Tuning the in-plane stress of TaWC2 (P4/mmm) by biaxial strain in the (001) plane

The question was at which biaxial strain in the (001) plane the in-plane stress of TaWC2 (P4/mmm) reaches −5.81 GPa, within 1.00 GPa. We answered it with PET-OMAD-S calculations in UPET 0.3.1. Calculations could be set up at -1.5, -0.75, +0.75 and +1.5 % and at no other settings.

Starting at +0.75 %, we obtained 5.34 GPa. Because more stretching needs more tensile stress and the last result was too high, the next setting followed directly: −0.75 %. Its run gave −5.79 GPa. With that, the target was met and the search was closed.